The search covers 13 crystals of four elements, looking for a formation energy of −0.811 eV/atom within 0.100 eV/atom, and each candidate is calculated individually with PBE in VASP.

For all candidates the mean atomic mass is known in advance, as shown in the following table.

```
candidate,structure,mean atomic mass (u)
WMoPb2O8,I-4,68.52
Zn2Hg3Te3Se2,R3m,127.33
TiNb5AlRu7,Amm2,89.06
Pd2Te2SeS,Pm,96.51
In3NiAg2Au9,P3m1,159.44
NaMnFeO4,Imma,28.25
BaSrAg4O4,C2,72.04
Ca2ZrSnO6,Pmm2,38.61
Zr2HfCN2,Immm,66.83
BaCaRu2O6,P4/mmm,47.55
DyY2ClO4,P4/mmm,54.97
HfTiPt2S8,C2/m,72.75
Y2CoNi11P7,Pm,52.34
```

The choice of candidates is guided by earlier results for crystals of four elements, in which a higher mean atomic mass has mostly gone together with a higher formation energy.

BaSrAg4O4 was calculated first and gives a formation energy of −1.158 eV/atom. As the result lies below the target, the search continues with TiNb5AlRu7, where the mean atomic mass is higher at 89.06 u, and obtains −0.387 eV/atom. A straight line through the last two results puts the target at a mean atomic mass of about 79.70 u. Of the remaining candidates, HfTiPt2S8 comes closest at 72.75 u, and it gives −0.800 eV/atom. This crystal fits the requirement, so no further candidates need to be checked.